Using PBEsol in VASP, candidates from 14 crystals of three elements are calculated one after another until one has a shear modulus of 43.9 GPa, within 3.0 GPa. The volume per atom of each candidate, known from earlier calculations:

| candidate | structure | volume per atom (Å³) |
|---|---|---|
| LuInCu2 | Heusler | 16.801 |
| MgNbPt2 | P4/mmm | 15.600 |
| ZrZn2In | P4/mmm | 17.696 |
| TiPtGe | half-Heusler | 17.276 |
| Cd3HgTe4 | P-43m | 34.305 |
| K2AgP | Cmcm | 27.396 |
| Hf2AlCu | P4/mmm | 17.122 |
| Ga3In2P5 | R3m | 22.171 |
| NbRu2Mo | P4/mmm | 14.859 |
| ScTaO4 | Pc | 10.751 |
| Si7GeC8 | F-43m | 10.538 |
| NbAsO5 | P4/nmm | 12.986 |
| KBiF6 | P4_2/mcm | 17.849 |
| TiZnNi2 | Heusler | 12.137 |

Guide for crystals of three elements, from earlier results: a larger volume per atom mostly comes with a lower shear modulus.

1. NbRu2Mo is run first and yields 81.3 GPa.
2. Too high, so next is Ga3In2P5, with its larger volume per atom (22.171 Å³). It comes out at 41.8 GPa.

With this result the search is complete: this crystal meets 43.9 GPa.